Question: at what strain along [100] under uniaxial stress is the volume per atom of VMo3Te4Se4 (Cm) equal to 23.216 Å³, within 0.020 Å³? Method: r2SCAN+rVV10 calculations with VASP. Only the settings -0.5, 0, +0.5 and +1 % are available for runs.

We start at +1 % and get 23.268 Å³. So far the result is too high. We know that stretching a crystal usually gives it more volume, so we move to +0.5 % and get 23.174 Å³. The target 23.216 Å³ falls between the results of the neighbouring settings +0.5 % and +1 %. Both are outside the tolerance, so no setting succeeds. The nearest is +0.5 % with 23.174 Å³, and a line through both results crosses the target at roughly +0.72 %.